Which pressure gives Ge2Pb5C3 (P3m1) a lattice parameter a of 3.695 Å, to within 0.005 Å? Calculations with r2SCAN in VASP are used to find out. Consider only 0, 1.5, 3 and 4.5 GPa, since runs at any other setting are not possible here.

A first calculation at 4.5 GPa gives 3.665 Å. The current result is too low. It is known that pressure usually shortens the lattice parameters. The search therefore moves to 3 GPa, which gives 3.693 Å. The tolerance is satisfied, and the search is complete.